The aim here is to find the share of Mg replaced by Cd at which MgZnO2 (P3m1) has a density of 6.26 g/cm³, within 0.10 g/cm³. The calculations use PBEsol in the unnamed code. Runs exist for 0, 33.3, 66.7 and 100 % and for no other settings.

The search begins at 33.3 %, with a result of 5.04 g/cm³.
The target is higher than that, but one point isn't enough to know which way to go. A run at 0 % gives 4.27 g/cm³.
From the last two runs, a linear estimate gives roughly 86 %. The next run is at 100 %, the nearest available, and gives 6.31 g/cm³.
That is within the tolerance, so the search stops here.